# Finding the biaxial strain in the (001) plane at which La3Sc3Tl2C2 (P-4m2) reaches a target strain normal to the plane

For La3Sc3Tl2C2 (P-4m2), a strain normal to the plane of 2.019 % is wanted, within 0.200 %. The biaxial strain in the (001) plane that gives it is found from PET-OMat-S calculations in UPET. Calculations can be carried out at -3, -1.5, +1.5 and +3 %, and at no other settings.

A first run at +1.5 % gives -0.913 %.

The present value is too low. The side to search is set by a known relation: a crystal that is stretched in a plane usually gets thinner across it. Accordingly -1.5 % is used. It yields 1.014 %.

By a linear estimate, about -3.1 % is needed. This is rounded to -3 %. There, 2.158 % is obtained.

This lies within the tolerance of the target. The search is finished after three runs.